## A target effective hole mass among crystals that contain lutetium

The task was to identify, among 13 crystals that contain lutetium, a crystal with an effective hole mass of 2.42 mₑ ± 0.08 mₑ. I calculated candidates one by one using mBJ in VASP. All structures used here had first been relaxed with r2SCAN.

For each candidate, the band gap from earlier calculations is as follows.

| candidate | band gap (eV) |
|---|---|
| La4LuSc3O12 (P-1) | 4.183 |
| Cs2LiLuCl6 (R-3m) | 6.803 |
| LuTaO4 (P-4m2) | 4.053 |
| LuYSi2O7 (C2/c) | 7.058 |
| La2LuScO6 (R3) | 4.534 |
| LaLuO3 (P3m1) | 4.848 |
| Lu4Cu4Se7S (Imm2) | 1.868 |
| Lu2H2C (I-4m2) | 1.390 |
| LuScIn2N4 (P2/m) | 2.656 |
| LuScSi2O7 (C2/c) | 5.461 |
| Lu3Al4InO12 (R3) | 5.156 |
| LaLuYScO6 (R3) | 4.591 |
| LuYTaNbO8 (P2) | 4.331 |

Among crystals that contain lutetium, earlier results indicate that a larger band gap usually comes with a larger effective hole mass. This tells me which candidate to try.

Starting candidate: Lu2H2C, result 0.59 mₑ.

To bring the value up, I picked LuScSi2O7, with a larger band gap (5.461 eV), and got 2.70 mₑ.

Linear estimate: band gap of about 4.921 eV. Nearest remaining candidate: LaLuO3, 4.848 eV. Result: 1.65 mₑ.

A straight line through the last two results puts the target at a band gap of about 5.298 eV. Of the remaining candidates, Lu3Al4InO12 comes nearest (5.156 eV), and it gave 2.44 mₑ.

This crystal is the one I was looking for.